# Which of the crystals of the WC type has the density I want?

My aim was a crystal with a density of 8.338 g/cm³, within 0.200 g/cm³, chosen from 11 crystals of the WC type. I calculated each candidate's density in turn with PET-OMat-S in UPET 0.3.1.

The mean atomic mass is already known for all candidates, as listed here:

```
candidate  mean atomic mass (u)
MgHf                        101
CoRh                         81
CuRu                         82
LiHg                        104
HfSe                        129
LiHf                         93
AlRu                         64
NiPt                        127
ZrHf                        135
ZrSe                         85
TiSe                         63
```

For crystals of the WC type, earlier results show a clear tendency: a higher mean atomic mass mostly comes with a higher density. I let this guide the choice.

1. I began with ZrSe and got 6.987 g/cm³.
2. The value is too low, so the next candidate has a higher mean atomic mass: MgHf, at 101 u, giving 7.638 g/cm³.
3. That is too low, so next comes a crystal with a higher mean atomic mass: NiPt, with 127 u. It gives 15.574 g/cm³.
4. A straight line through the last two results puts the target at a mean atomic mass of about 103 u. Of the remaining candidates, LiHg comes nearest (104 u), and it gives 8.350 g/cm³.

With this, the search is over: this crystal is the one I was after.